**Candidates among crystals of space group R3 for a chosen minimum direct gap**

This entry records a search among 12 crystals of space group R3 for one with a minimum direct gap of 3.9 eV, within 0.1 eV. Candidates are calculated one after another with PBEsol, using VASP.

Earlier calculations give the following formation energy for the candidates:

```
candidate,formation energy (eV/atom)
LuYScAlO6,-3.4263
Sc2AlGaS6,-1.3352
ScAl2InSe6,-0.9142
GaIn6P7,-0.2265
Y2AlN3,-1.4706
Fe3RuC4,0.4922
ZrMn2GeO6,-2.0918
Li2BiAsO6,-1.4705
Al4GaIn3O12,-2.3942
CsHgAs3O6,-1.1825
Ag6SbPSe6,-0.0618
Fe2SnPbO6,-1.3353
```

Earlier results for crystals of space group R3 show that those with a higher formation energy mostly have a smaller minimum direct gap, which guides the choice of candidate. Fe3RuC4 is tried first and gives 0.5 eV. This is too low, so a crystal with a lower formation energy is tried next: Al4GaIn3O12, whose formation energy is -2.3942 eV/atom. It gives 2.7 eV. The result falls short of the target, so a crystal with a lower formation energy is needed. LuYScAlO6, with -3.4263 eV/atom, gives 4.5 eV. The search ended without a match. Going by the results so far and the rule that guided the search, the wanted crystal should have a formation energy between -3.4263 eV/atom and -2.3942 eV/atom, but none of the untried candidates falls within that range. The closest result was that of LuYScAlO6, at 4.5 eV.